Using PET-OMAD-S in UPET, candidates among 11 films with (11-20) faces are calculated one by one until one has a surface energy within 0.05 J/m² of 0.64 J/m². Known mean nearest-neighbour distances of the candidates, from earlier calculations, are listed below.

```
candidate         crystal structure   film  mean nearest-neighbour distance (Å)
ZnCdTeSe(11-20)                 R3m  6.6 Å                                 2.50
TaWN2(11-20)                   P3m1  7.6 Å                                 1.98
Y2C(11-20)                     R-3m  9.0 Å                                 2.31
MgS2(11-20)                    R-3m  4.0 Å                                 2.20
ZrTiN2(11-20)                  R-3m  4.7 Å                                 2.10
Si3C(11-20)                     R3m  5.0 Å                                 1.98
ZnHgSeS(11-20)                 P3m1  4.0 Å                                 2.34
NaMoO2(11-20)                  R-3m  5.6 Å                                 2.08
AlGa3InP5(11-20)                R3m  3.9 Å                                 2.31
CsCd4P3(11-20)                 R-3m  4.3 Å                                 2.62
CuAuSnBi(11-20)                P3m1  4.4 Å                                 2.58
```

For films with (11-20) faces, earlier results suggest that a larger mean nearest-neighbour distance mostly comes with a lower surface energy. The candidates are picked with this in mind.

1. For ZrTiN2(11-20), the first candidate, the calculation gives 2.94 J/m².
2. The result lies above the target, so CsCd4P3(11-20), whose mean nearest-neighbour distance is larger at 2.62 Å, is tried. It gives 0.41 J/m².
3. By a linear estimate from the last two results, the target lies at a mean nearest-neighbour distance near 2.57 Å. Closest among the rest is CuAuSnBi(11-20), at 2.58 Å, which gives 0.63 J/m².

Since this result meets the target within the tolerance, this crystal is the answer.